Screening crystals of space group Cc for a target density

Calculations with PET-OMat-S in UPET were made one candidate at a time to find which of 15 crystals of space group Cc had a density of 2.218 g/cm³, with a tolerance of 0.300 g/cm³. Before the search, the mean atomic mass of every candidate was available. These values are listed in the table that follows.

```
candidate  mean atomic mass (u)
NbInBi                    138.9
Ga3As2P                    65.0
Ga2PbO4                    58.7
AlGa2P3                    43.2
AlGa3Sb4                   90.4
BaLiB3S6                   33.6
GaIn2AsP2                  72.7
Mg2VInO6                   31.0
In5AsP3N                   75.6
SiGe5N8                    35.9
NbGaBi                    123.9
Cu2GeTe3                   97.1
Au2SiS3                    86.4
Al2S3                      30.0
NbAlBi                    109.6
```

Among crystals of space group Cc, a higher mean atomic mass had mostly gone with a higher density in earlier results. The choice of candidates followed this trend. A first calculation, for Au2SiS3, gave a density of 5.220 g/cm³. This was too high, so a crystal with a lower mean atomic mass was taken next: AlGa2P3, whose mean atomic mass was 43.2 u. It gave 3.435 g/cm³. The value lay above the target. The next candidate therefore had a lower mean atomic mass: Al2S3, with 30.0 u, which gave 2.216 g/cm³. It was thus the crystal that had been looked for, with a result matching the target of 2.218 g/cm³.